At which share of Sr replaced by Ba does the volume per atom of Sr2NbAlO6 (P4/mmm) reach 12.257 Å³, within 0.040 Å³? r2SCAN calculations in VASP answer this. You can run the calculation at 0, 25, 50, 75 and 100 %, but at no other setting.

Starting point: 50 %, giving 12.456 Å³. The value exceeds the target. To find the direction, a second run is made at 0 %. It gives 12.046 Å³. A linear estimate based on the last two runs gives about 26 %. The closest setting available is 25 %, with 12.251 Å³. That meets the target 12.257 Å³ within the tolerance. Search complete after three runs.